## CsPbBr2Cl (P4/mmm): pressure required for a given density

For CsPbBr2Cl (P4/mmm), the density is to be brought to 4.59 g/cm³, within 0.02 g/cm³, by choice of pressure. Each run is a calculation with PBE in GPAW. Only the following settings are available for calculation: 0, 0.5, 1, 1.5 and 2 GPa.

First run: 0 GPa, result 4.30 g/cm³.

With the value too low, the next setting is chosen on the side indicated by physics: pressure raises the density. This gives 1 GPa, with the result 4.50 g/cm³.

A straight line through the last two runs reaches the target at about 1.45 GPa. The nearest available setting is 1.5 GPa, which gives 4.59 g/cm³.

With 4.59 g/cm³ at 1.5 GPa, the condition is fulfilled after three runs.

The table below collects every run described so far, in the sequence in which they were performed.

```
pressure (GPa)	density (g/cm³)
0	4.30
1	4.50
1.5	4.59
```